The strain along [110] under uniaxial stress is sought at which the density of Cr3Ge (Pm-3n) comes to 7.958 g/cm³, to within 0.005 g/cm³. Runs use PBE with VASP 6.6.1. The entries for this crystal cover -3, -2, -1 and 0 % and no other settings.

A first calculation at 0 % yields 7.920 g/cm³.
The value so far is too low. Since stretching a crystal usually lowers its density, the next run uses -2 %, which gives 7.993 g/cm³.
The last two results, joined by a straight line, point to about -1.0 %. At -1 %, the nearest setting, the result is 7.957 g/cm³.
With this run the target of 7.958 g/cm³ is reached within the tolerance, after three runs in all.